# Crystals of three elements screened by mean nearest-neighbour distance

Which of 10 crystals of three elements has a mean nearest-neighbour distance of 2.0082 Å, within 0.0300 Å? Candidates are calculated one by one with SevenNet-0+D3(BJ) in SevenNet.

Already at hand is the mean atomic mass of every candidate:

| candidate | structure | mean atomic mass (u) |
|---|---|---|
| SrHfO3 | I4/mcm | 62.82 |
| ZnSnN2 | P2_1/c | 53.03 |
| Ga2TeSe | P-6m2 | 86.50 |
| LuAlO3 | R3c | 49.99 |
| Al4BiSb3 | P-4m2 | 85.27 |
| InCuO2 | P6_3/mmc | 52.59 |
| ZnSnSe2 | R3m | 85.51 |
| MgZnF4 | P-42_1m | 27.61 |
| Li2Ge2O5 | Ccc2 | 26.57 |
| BaTl2O2 | R-3m | 115.62 |

In earlier results on crystals of three elements, mean atomic masses and mean nearest-neighbour distances mostly rise together: a higher mean atomic mass, a larger mean nearest-neighbour distance. That guides the choice. Ga2TeSe comes first, with a mean nearest-neighbour distance of 2.5008 Å. To bring the value down, the next candidate has a lower mean atomic mass: LuAlO3 (49.99 u). It returns 1.9366 Å. Linear estimate from the last two results: a mean atomic mass near 54.62 u. Of the remaining candidates, ZnSnN2, at 53.03 u, comes nearest. Result: 2.0374 Å. This is the crystal that was looked for.